Which biaxial strain in the (0001) plane gives Sn4Se3S5 (P3m1) a mean nearest-neighbour distance of 2.6413 Å, within 0.0020 Å? Runs with PBE+D3(BJ) in GPAW 26.7.0 are carried out until this is settled. Runs are available at 0, +1, +2 and +3 % and at no other settings.

At 0 %, the calculation yields 2.6309 Å. It is known that stretching a crystal usually moves its atoms apart. With the present value too low, the search therefore continues with +1 %, and the result is 2.6414 Å. With this value the target of 2.6413 Å is met within the tolerance, and the search is finished. If one interpolates between the runs, the value 2.6413 Å itself corresponds to a setting of about +0.99 %.